Here we search among 9 crystals that contain hafnium for one with a band gap of 3.03 eV, within 0.20 eV. Each candidate is calculated in turn with rSCAN in VASP. We took the crystal structures as relaxed beforehand with r2SCAN. The mean atomic mass needs no new calculation. The values for all candidates are these:

<table>
<tr><th>candidate</th><th>structure</th><th>mean atomic mass (u)</th></tr>
<tr><td>HfO2</td><td>Pca2_1</td><td>70</td></tr>
<tr><td>MgHf2O5</td><td>Cmcm</td><td>58</td></tr>
<tr><td>Hf2MoN3</td><td>P-3m1</td><td>82</td></tr>
<tr><td>ZrHf2SiO8</td><td>Pm</td><td>50</td></tr>
<tr><td>Zr2HfW3N6</td><td>P3</td><td>83</td></tr>
<tr><td>Hf3Si3N8</td><td>C2</td><td>52</td></tr>
<tr><td>Hf2Nb2Mo2C5</td><td>Cm</td><td>72</td></tr>
<tr><td>Zr2HfN2</td><td>P2/m</td><td>78</td></tr>
<tr><td>SrCaHf2O6</td><td>Fm-3m</td><td>58</td></tr>
</table>

Within crystals that contain hafnium, earlier results show the mean atomic masses and band gaps mostly moving in opposite directions, with a higher mean atomic mass usually meaning a smaller band gap. This is what guides our choice.

1. The first candidate is Zr2HfW3N6, and its band gap comes out as 0.00 eV.
2. That is too low, so next comes a crystal with a lower mean atomic mass: HfO2, whose mean atomic mass is 70 u. It gives 4.93 eV.
3. That is too high, so next comes a crystal with a higher mean atomic mass: Hf2MoN3, whose mean atomic mass is 82 u. It gives 0.00 eV.
4. To bring the result up, we choose Hf2Nb2Mo2C5, whose mean atomic mass is lower at 72 u. The calculation gives 0.00 eV.

After four runs, the search stops without finding the crystal. The rule behind the search places its mean atomic mass between 70 u and 72 u, and no candidate left untried has a value there. The nearest we came was HfO2, with 4.93 eV.